LuVIn (Fmm2): finding the biaxial strain in the (010) plane that gives a chosen density

For LuVIn (Fmm2), the aim is a density of 8.72 g/cm³ within 0.02 g/cm³. The biaxial strain in the (010) plane is varied, and each setting is calculated with MACE-MPA-0 in MACE 0.3.16. Only the settings -1.5, -0.75, 0, +0.75 and +1.5 % were available for the runs.

A first calculation at 0 % gives a value of 8.76 g/cm³. Because stretching a crystal usually lowers its density, a result that is too high tells us which side of the range to try next. We therefore choose +1.5 % and obtain 8.59 g/cm³. The target is enclosed by the runs at 0 % and +1.5 %. A run at +0.75 %, between these two, yields 8.67 g/cm³. The search ends without a setting inside the tolerance. The target of 8.72 g/cm³ falls between the results for 0 % and +0.75 %, which are adjacent among the available settings, yet both miss it. 0 % comes closest, with 8.76 g/cm³. Interpolating linearly between the two gives an estimate of about +0.33 %.